The search covers 10 crystals that contain gallium, and ends when a candidate with a band gap of 0.7 eV, within 0.1 eV, is found. Each rSCAN calculation is done in VASP 6.6.1. These calculations start from structures that had already been relaxed with PBEsol.

The candidates are listed below with their mean atomic mass, which is already known.

| candidate | mean atomic mass (u) |
|---|---|
| GaIn4As5 (Imm2) | 90.36 |
| GaAlSb2 (R3m) | 85.06 |
| Sc2AlGaO6 (P-6m2) | 28.26 |
| GaBSO2 (Ima2) | 28.92 |
| MgGaInSnN4 (Pm) | 47.95 |
| GaAlP2 (Pmm2) | 39.66 |
| AlGa2InAsP3 (Ima2) | 56.14 |
| GaInN2 (P-4m2) | 53.14 |
| Mn3Ga (I4/mmm) | 58.63 |
| GdGa (Cmcm) | 113.49 |

Earlier results for crystals that contain gallium show that those with a higher mean atomic mass mostly have a smaller band gap, which guides the choice of candidate.

1. The search starts with Mn3Ga, which gives 0.0 eV.
2. The value is below the target. The next candidate has a lower mean atomic mass: GaAlP2, at 39.66 u, which gives 1.9 eV.
3. The last two results, joined by a straight line, reach the target at a mean atomic mass of approximately 51.64 u. The next candidate is therefore GaInN2 (53.14 u), giving 0.7 eV.

That matches the target of 0.7 eV, and the search stops after three runs.